To find the biaxial strain in the (0001) plane at which WSi2 (P6_222) has a mean nearest-neighbour distance of 2.5761 Å (within 0.0010 Å), I ran a series of PBE calculations with VASP 6.6.1. The calculations can only be done at 0, +0.8, +1.6 and +2.4 %, not at values in between.

The search begins at 0 %, which gives 2.5788 Å. The first run used the setting at the very end of the range, and its result was too high, so the search continued with the settings on the only side left, beginning with +1.6 %. It gave 2.5689 Å. Following a linear estimate based on the last two runs, the target lies near +0.44 %. The nearest available choice, +0.8 %, gives 2.5736 Å. No available setting hits the target. The neighbouring settings 0 % and +0.8 % bracket 2.5761 Å, yet both miss it by more than the tolerance, with +0.8 % coming closest at 2.5736 Å. Interpolating linearly between them puts the target at roughly +0.42 %.